At which pressure does the change in volume per atom of TiSnS4 (P3m1) reach -1.25 %, within 0.10 %? To answer this, we ran MACE-MPA-0+D3(BJ) calculations in MACE 0.3.16. The available runs cover 0.5, 1, 1.5 and 2 GPa, and nothing in between or beyond.

The search begins at 2 GPa, with a result of -4.06 %.
At the end of the range, the first run gave a value that is too low. That leaves settings on one side only. Next is 1.5 GPa, which gives -3.19 %.
A linear estimate from the last two runs points to about 0.39 GPa. We use 0.5 GPa, the closest setting available, and get -1.18 %.
This is close enough to the target of -1.25 %, and the search ends after three runs.